## In search of the right biaxial strain in the (0001) plane: the volume per atom of TiTa2NbC4 (R3m)

At which biaxial strain in the (0001) plane does the volume per atom of TiTa2NbC4 (R3m) reach 11.040 Å³, within 0.030 Å³? Calculations with PET-MAD-S 1.6 in UPET are used to answer this question. Calculations are available only at the following settings: -2, -1, 0, +1 and +2 %.

The search begins at 0 %, where the result is 10.923 Å³.

It is well established that stretching a crystal usually gives it more volume. As the current result was too low, the setting +1 % was the sensible next choice, and it returned 11.049 Å³.

The result falls within the tolerance, which concludes the search.

If the value is interpolated between runs, 11.040 Å³ itself corresponds to roughly +0.93 %.